This section describes a search among 9 crystals of two elements for a Young's modulus of 55 GPa, with a tolerance of 9 GPa. Calculations are performed with r2SCAN in the unnamed plane-wave code, one candidate at a time. Below, each candidate is listed with its mean nearest-neighbour distance from earlier calculations.

| candidate | structure | mean nearest-neighbour distance (Å) |
|---|---|---|
| LaCd | CsCl type | 3.41 |
| Nb3Al5 | P4/mmm | 2.80 |
| V2Co | I4/mcm | 2.40 |
| PbTe | rock salt | 3.27 |
| Si3As4 | P-43m | 2.40 |
| Mg3As2 | P-3m1 | 2.66 |
| HfO2 | rutile | 2.09 |
| SiC | C2/m | 1.76 |
| Na2Se | P6_3/mmc | 2.94 |

The choice of candidates is guided by earlier results for crystals of two elements, in which a larger mean nearest-neighbour distance mostly goes with a lower Young's modulus.

As the first candidate, SiC is calculated, and its Young's modulus comes out as 394 GPa. The last result exceeds the target. A candidate with a larger mean nearest-neighbour distance is therefore calculated: PbTe (3.27 Å), which yields 65 GPa. From the last two results, a linear estimate points to a mean nearest-neighbour distance of roughly 3.32 Å. Among those left, LaCd is closest with 3.41 Å. It returns 50 GPa. This crystal is therefore accepted as the one looked for, and the search is concluded.